This search looks for the pressure that brings the mean nearest-neighbour distance of Ti6Nb2Si7Ge (Pmmm) to 2.593 Å within 0.001 Å, using SIESTA with optB88-vdW. The set of settings that can be run is fixed to 0, 2, 4 and 6 GPa.

At 4 GPa, the first calculation comes out at 2.599 Å. The current result is too high. It is known that pressure usually brings the atoms closer together, so the search continues with 6 GPa. This gives 2.594 Å. The result falls within the tolerance, which completes the search.